Objective: find the biaxial strain in the (001) plane at which the in-plane stress of Si2GeSn (P-4m2) reaches -1.9 GPa, within 0.2 GPa. Method: PBE calculations in GPAW. Only the settings -1.5, -0.75, +0.75 and +1.5 % can be run.

At -0.75 %, the first result is -0.9 GPa. Value so far: too high. Known behaviour: more stretching needs more tensile stress. Next setting: -1.5 %, result -1.8 GPa. This is within tolerance of the target, and the search ends.